## A target Fermi velocity among crystals that contain tin

The aim is to find which of 11 crystals that contain tin has a Fermi velocity of 8.70 ×10⁵ m/s to within 0.10 ×10⁵ m/s. Candidates are taken one at a time and calculated with PW91 in SIESTA 5.4.2.

From earlier calculations, the mean nearest-neighbour distance of each candidate is already known. The values are listed below.

| candidate | mean nearest-neighbour distance (Å) |
|---|---|
| Cu2AuSn (P-6m2) | 2.555 |
| IrSn (NiAs type) | 2.731 |
| Co2AuSn (P-6m2) | 2.489 |
| PtSn (NiAs type) | 2.773 |
| LiPd2Sn (Heusler) | 2.763 |
| CuPd2Sn (P-6m2) | 2.649 |
| LiMgAuSn (F-43m) | 2.908 |
| IrSn2 (fluorite) | 2.798 |
| MgCdAuSn (F-43m) | 3.049 |
| HgSnS2 (P4/mmm) | 2.828 |
| NiCuPdSn (F-43m) | 2.684 |

Earlier results for crystals that contain tin show that those with a larger mean nearest-neighbour distance mostly also have a higher Fermi velocity. We used this to guide the choice of candidates.

Our first candidate, PtSn, gives a Fermi velocity of 9.11 ×10⁵ m/s.

The result is above the target. We therefore pick IrSn, whose mean nearest-neighbour distance is smaller at 2.731 Å, and obtain 7.04 ×10⁵ m/s.

A straight-line estimate through the latest two results gives a mean nearest-neighbour distance of about 2.765 Å. Of the candidates not yet calculated, LiPd2Sn lies nearest, at 2.763 Å, and yields 8.68 ×10⁵ m/s.

This crystal therefore meets the requirement, which completes the search after three runs.